### Finding the right maximum zone-centre phonon frequency without LO shift among crystals of space group I4/mmm

Goal: find which of 12 crystals of space group I4/mmm has a maximum zone-centre phonon frequency without LO shift of 313.33 cm⁻¹, within 20.00 cm⁻¹. We calculate the maximum zone-centre phonon frequency without LO shift one candidate at a time with MACE-MPA-0 in MACE 0.3.16.

The table below gives the volume per atom of each candidate, taken from earlier calculations.

```
candidate,volume per atom (Å³)
Sc2FeGe2Sn4,21.71
Ca4ZnO5,13.40
Ti3Nb2N5,10.14
Nb2Se5,40.56
SrLi2Ta2Se7,23.38
BaLaBi,39.92
Lu2CuO4,11.89
Ti5C2N3,9.86
Li2MgNb2O7,12.18
Co2Pt3Si10,14.96
Sr2Zr2Ni3O8,13.33
Zr5C2N3,12.62
```

Among crystals of space group I4/mmm, a larger volume per atom mostly goes with a lower maximum zone-centre phonon frequency without LO shift in earlier results. We use that to guide the choice.

First candidate: Li2MgNb2O7, with a maximum zone-centre phonon frequency without LO shift of 807.70 cm⁻¹.

The last result is above the target, so the search moves to a larger volume per atom. BaLaBi, with 39.92 Å³, gives 84.04 cm⁻¹.

That falls short. Trying a smaller volume per atom with SrLi2Ta2Se7 (23.38 Å³) gives 318.51 cm⁻¹.

That settles it: this is the crystal we were looking for.